## Crystals that contain indium: search for a given band gap

Goal: find among 13 crystals that contain indium a crystal whose band gap is 0.285 eV, within 0.070 eV. Each candidate was calculated separately with r2SCAN in VASP. From earlier calculations we had the following values of mean nearest-neighbour distance for the candidates.

```
candidate,structure,mean nearest-neighbour distance (Å)
InSn,P4/mmm,3.25
MgInAg2,Heusler,2.90
AlIn7As8,Pmm2,2.59
LaInAu2O4,C2/m,2.08
GaIn6SbAs6,R3m,2.62
YAlIn2N4,C2/m,2.22
In3Sb2P,Pmm2,2.69
GaInAg2O4,P-3m1,2.08
Sc3AlIn2N6,Cm,2.19
ZnInSbTe,R3m,2.69
Mg2InCuS4,I-42m,2.38
YInP2,P4/mmm,2.80
In2CdS4,Aem2,2.47
```

The choice followed earlier results for crystals that contain indium, in which a larger mean nearest-neighbour distance was mostly accompanied by a smaller band gap.

The first candidate was In2CdS4, and its band gap came out as 1.695 eV. This was too high, so a crystal with a larger mean nearest-neighbour distance came next: InSn, whose mean nearest-neighbour distance is 3.25 Å. It gave 0.000 eV. The value was below the target. We moved to a smaller mean nearest-neighbour distance and took MgInAg2 (2.90 Å), which gave 0.000 eV. Too low. The next candidate, YInP2, had a smaller mean nearest-neighbour distance of 2.80 Å and came out at 0.000 eV. This was too low, so a crystal with a smaller mean nearest-neighbour distance came next: In3Sb2P, whose mean nearest-neighbour distance is 2.69 Å. It gave 0.000 eV. Since the result was too low, we chose AlIn7As8, with a smaller mean nearest-neighbour distance (2.59 Å). Its result was 0.328 eV. The result was within the tolerance, and the search ended with this crystal.